**Tuning the in-plane stress of InGe2SbTe5 (P3m1) by biaxial strain in the (0001) plane**

Calculations with rVV10, run in the unnamed plane-wave code, were set up to find the biaxial strain in the (0001) plane at which the in-plane stress of InGe2SbTe5 (P3m1) reached 0.757 GPa, give or take 0.100 GPa. Only a fixed set of settings was available for the simulations: -2.4, -1.2, +1.2 and +2.4 %.

The initial run was made at -2.4 % and gave -1.548 GPa. The value so far was too low. Since more stretching needs more tensile stress, the next run used -1.2 %, which gave -0.762 GPa.

A straight line through the last two runs reached the target at about +1.1 %. The nearest available setting was +1.2 %, which gave 0.705 GPa. That was close enough to 0.757 GPa, and the search ended after three runs.